Find the strain along [001] under uniaxial stress at which LiV2O4 (P2_1/m) has a volume per atom of 11.037 Å³, within 0.020 Å³. The runs use PBE in Quantum ESPRESSO. The available settings are limited to -4.5, -3, -1.5 and 0 %.

At -3 %, the first run gives 10.765 Å³. So far the result is too low, and stretching a crystal usually gives it more volume. This points to 0 %, which gives 11.045 Å³. This matches 11.037 Å³ within the tolerance, which ends the search.